To find the pressure at which WPCl (P-6m2) has a lattice parameter c of 12.48 Å (within 0.01 Å), I ran a series of LDA calculations with SIESTA. The calculations can only be done at 0, 0.5, 1 and 2 GPa, not at values in between.

The search begins at 0 GPa, which gives 12.71 Å. Because pressure usually shortens the lattice parameters, a result that is too high points toward 1 GPa. Running that setting gives 12.59 Å. A straight line through the last two runs reaches the target at about 1.92 GPa. The nearest available setting is 2 GPa, which gives 12.48 Å. That falls within the tolerance, so no further runs are needed.